This example searches among 10 crystals that contain tantalum. The goal is an effective electron mass of 0.83 mₑ, within 0.06 mₑ. Each run calculates one candidate with PBEsol in the unnamed plane-wave code.

Earlier calculations give the band gap of each candidate. They are listed below.

| candidate | structure | band gap (eV) |
|---|---|---|
| TaPb2BiO6 | I4/m | 1.27 |
| TaNbN2 | Imm2 | 0.39 |
| K2TaSbO6 | P4/mmm | 0.71 |
| TaZnCdN3 | C2/m | 1.12 |
| Li2TaNbSe6 | R3 | 0.49 |
| Li4TaNbVBiO12 | R3 | 1.63 |
| Mg2ScTaO6 | P4/mmm | 1.14 |
| Sc2TaVO8 | I-4 | 2.42 |
| Na2TaNbO6 | R3 | 2.69 |
| YTaO4 | Cmc2_1 | 3.61 |

Among crystals that contain tantalum, a larger band gap mostly goes with a larger effective electron mass. This is known from earlier results, and it guides our choice.

First we calculate K2TaSbO6. This gives 0.24 mₑ. The result lies below the target. So we turn to TaPb2BiO6, which has a larger band gap of 1.27 eV. Its value is 0.39 mₑ. By a linear estimate, the target needs a band gap of about 2.91 eV. The nearest crystal left is Na2TaNbO6, with 2.69 eV. Its value is 0.65 mₑ. The value falls short of the target. Next is YTaO4, with a larger band gap, namely 3.61 eV. The calculation gives 1.64 mₑ. Summary of the search. Lower bound on the band gap: 2.69 eV. Upper bound: 3.61 eV. Both bounds follow from the results so far and the search rule. Untried candidates in this range: none. Closest result: Na2TaNbO6, with 0.65 mₑ.